## Which of the crystals with the rock-salt structure meets a set Fermi velocity

The target was a Fermi velocity of 3.3 ×10⁵ m/s, within 0.3 ×10⁵ m/s, among 11 crystals with the rock-salt structure. Calculations used LDA in SIESTA, one candidate at a time. Each candidate's volume per atom, as obtained in earlier calculations, is given in the following table.

| candidate | volume per atom (Å³) |
|---|---|
| TiAs | 16.61 |
| ZrC | 12.55 |
| HgO | 13.67 |
| AsS | 18.54 |
| InS | 21.37 |
| GaSb | 23.01 |
| GaAs | 18.57 |
| NiS | 12.28 |
| HgS | 19.78 |
| MoN | 9.81 |
| SnP | 20.88 |

Among crystals with the rock-salt structure, a larger volume per atom had mostly gone with a higher Fermi velocity in earlier results. The search used this as a guide, within crystals with the rock-salt structure only.

The first candidate was InS, with a calculated Fermi velocity of 8.1 ×10⁵ m/s. Above target, so the search moved to a smaller volume per atom: TiAs (16.61 Å³) gave 4.5 ×10⁵ m/s. A linear estimate from the last two results placed the target near a volume per atom of 15.02 Å³. The closest candidate left was HgO, at 13.67 Å³, which gave 3.3 ×10⁵ m/s. The match was found here, after three runs.